## Search among crystals that contain nitrogen for a given elastic constant C13

The aim was to find which of 10 crystals that contain nitrogen had an elastic constant C13 of 75.8 GPa, within 0.9 GPa. The elastic constant C13 was calculated with MACE-MPA-0+D3(BJ) in MACE 0.3.16, one candidate at a time. Before the search, the formation energy of each candidate was known from earlier calculations. The values were these.

| candidate | formation energy (eV/atom) |
|---|---|
| ScGa5N6 (R3) | -0.7955 |
| YSc2In2N5 (R-3m) | -1.1358 |
| AlN (wurtzite) | -1.5533 |
| ScAl2InN4 (P3m1) | -1.1459 |
| ZnGeN2 (R3m) | -0.1597 |
| Y2AlIn2N5 (R-3m) | -0.8755 |
| YSc3AlN5 (R3m) | -1.8360 |
| YSc3GaN5 (R3m) | -1.6408 |
| AlGaIn3N5 (R3m) | -0.3633 |
| YSc3InN5 (R3m) | -1.5807 |

Earlier results for crystals that contain nitrogen had shown that those with a higher formation energy mostly had a lower elastic constant C13. This guided the choice of candidates.

1. The search started with ScAl2InN4, for which the result was 110.8 GPa.
2. The value lay above the target. AlGaIn3N5, with a higher formation energy of -0.3633 eV/atom, was calculated next and gave 75.2 GPa.

With this result, the crystal that had been sought was found after two runs.